We want the volume per atom of ZrO2 (rutile) at 12.873 Å³, within 0.020 Å³, and need the biaxial strain in the (001) plane that gets us there. Method: rigid-ion Morse, program: LAMMPS 22 Jul 2025. The available settings are limited to -1, -0.5, 0, +0.5 and +1 %, and the answer must be sought among these.

At 0 % the first run comes out at 12.793 Å³. +0.5 % is the next setting to try, since the current value is too low and stretching a crystal usually gives it more volume. It comes out at 12.874 Å³. This falls within the tolerance of the target, and the search ends after two runs.